Calculations with r2SCAN in VASP are used to find the biaxial strain in the (001) plane that gives Ba3In2O6 (I4/mmm) a density of 6.58 g/cm³, with a tolerance of 0.01 g/cm³. Runs are available at -2.4, -1.6, -0.8 and 0 % and at no intermediate or further settings.

At 0 %, the first calculation gives 6.39 g/cm³. Because stretching a crystal usually lowers its density, a value that is too low indicates which side to search. The next setting was -1.6 %, and the result was 6.52 g/cm³.

A straight line through the last two runs reaches the target at about -2.34 %. The nearest available setting is -2.4 %, which gives 6.58 g/cm³. At -2.4 %, the result of 6.58 g/cm³ meets the target of 6.58 g/cm³. In total three runs were needed.

All runs described above are summarised in the following table in chronological order.

\begin{tabular}{lr}
\hline
strain (\%) & density (g/cm³) \\
\hline
0 & 6.39 \\
-1.6 & 6.52 \\
-2.4 & 6.58 \\
\hline
\end{tabular}